Reaching a target mean nearest-neighbour distance in ZnO (single layer) by adjusting the biaxial strain in its plane

At what biaxial strain in its plane does the mean nearest-neighbour distance of ZnO (single layer) come to 2.002 Å, within 0.003 Å? Calculations with PBE+D4+U in VASP answer this. The available settings are limited to 0, +0.75, +1.5 and +3 %.

The first calculation is done at 0 %. It comes out at 1.972 Å. Our current value is too low, and stretching a crystal usually moves its atoms apart. The search therefore moves to +1.5 %, which gives 2.001 Å. This lies within the tolerance around the target of 2.002 Å, and the search stops after two runs.